## A search among films with (11-20) faces for a chosen electron affinity

We search 9 films with (11-20) faces for a crystal whose electron affinity is 1.73 eV to within 0.10 eV. Each candidate is calculated separately with LAK, using VASP. The structures were not relaxed with the method used for these calculations. They come from an earlier relaxation with r2SCAN. For each candidate, the band gap is available from earlier calculations:

| candidate | crystal structure | film | band gap (eV) |
|---|---|---|---|
| LaYO3(11-20) | P-3m1 | 7.5 Å | 3.14 |
| GaAlN2(11-20) | R3m | 9.4 Å | 2.57 |
| InBiTe2(11-20) | R-3m | 9.0 Å | 0.36 |
| KClO3(11-20) | R3m | 11.4 Å | 5.95 |
| Li2S(11-20) | P6_3/mmc | 9.7 Å | 3.70 |
| CaZn2P2(11-20) | P-3m1 | 8.0 Å | 1.80 |
| Al2PN(11-20) | R3m | 3.5 Å | 3.23 |
| Zn2BeS3(11-20) | P3m1 | 5.5 Å | 3.17 |
| CdS(11-20) | wurtzite | 8.3 Å | 2.49 |

For films with (11-20) faces, earlier results suggest that the electron affinity is mostly smaller where the band gap is larger. We use this as a guide. First, GaAlN2(11-20) is calculated, with a result of 3.30 eV. The value is too high. KClO3(11-20), whose band gap is larger at 5.95 eV, comes next and gives 0.90 eV. This is too low, so we move to a crystal with a smaller band gap: Li2S(11-20), with 3.70 eV. It gives 1.68 eV. That is within the tolerance, so the search ends with this crystal.